This record addresses the following question: which of 9 crystals that contain cadmium has a longitudinal speed of sound of 3.0 km/s, within 0.1 km/s? The longitudinal speed of sound is calculated for one candidate at a time with PET-OMat-S in UPET.

For every candidate, the mean atomic mass is available in advance, as shown here.

```
candidate	mean atomic mass (u)
Cd4TeSeS2 (Cm)	90
ZnCd2Te2Se (Imm2)	104
Zn4CdSe3S2 (R3m)	67
ZnInCdCuS4 (I-4)	61
YCdPt (I4mm)	132
Mg3CdTe2Se2 (Pmmm)	75
Cd3TeSeS (P3m1)	96
MgCdHg2Te3S (Aem2)	119
CdCu3O4 (Pm-3m)	46
```

The search draws on a tendency seen in earlier results for crystals that contain cadmium, where those with a higher mean atomic mass mostly have a lower longitudinal speed of sound.

The search starts with ZnCd2Te2Se, which gives 3.4 km/s. As the result exceeds the target, the next candidate should have a higher mean atomic mass. MgCdHg2Te3S, with 119 u, yields 3.0 km/s. The result is close enough to 3.0 km/s, so this is the crystal that was looked for. The search took two runs.